We want to find the pressure at which Hf4CN2 (Cmme) has a lattice parameter c of 6.335 Å, give or take 0.004 Å. The runs use r2SCAN in VASP. Keep in mind that calculations can be run only at 0, 2.5, 5 and 10 GPa, so the answer has to be one of these settings.

We start at 0 GPa and obtain 6.422 Å. The result so far is too high, and pressure usually shortens the lattice parameters. On that basis the search continues with 5 GPa, which returns 6.378 Å. Following a straight line through the last two runs leads to roughly 9.9 GPa. The closest available setting, 10 GPa, yields 6.338 Å. Since this is within the tolerance, we stop here.